Sought is the one among 9 crystals that contain tungsten whose phonon-limited resistivity at 300 K equals 42.9 μΩ cm within 1.0 μΩ cm. Each candidate is calculated in turn with PBEsol using the unnamed code.

The table below lists the Drude plasma energy of each candidate, taken from earlier calculations.

| candidate | Drude plasma energy (eV) |
|---|---|
| V3W (Fm-3m) | 8.030 |
| HfWSi (Ima2) | 2.693 |
| TaWMo2 (P2/m) | 7.017 |
| W3Mo (P4/mmm) | 7.700 |
| TiTaW2 (P4mm) | 6.758 |
| WMoC2 (Imm2) | 3.792 |
| VW (Cmmm) | 7.317 |
| Ta2WN3 (Amm2) | 4.278 |
| WMo2 (P4/mmm) | 7.950 |

Among crystals that contain tungsten, a higher Drude plasma energy has mostly gone with a lower phonon-limited resistivity at 300 K in earlier results, and the search uses this as a guide.

A first calculation, for TaWMo2, yields a phonon-limited resistivity at 300 K of 4.0 μΩ cm. This is too low, so a crystal with a lower Drude plasma energy comes next: HfWSi, whose Drude plasma energy is 2.693 eV. It gives 43.1 μΩ cm. The target of 42.9 μΩ cm is met within the tolerance by this crystal, and no further candidates are needed.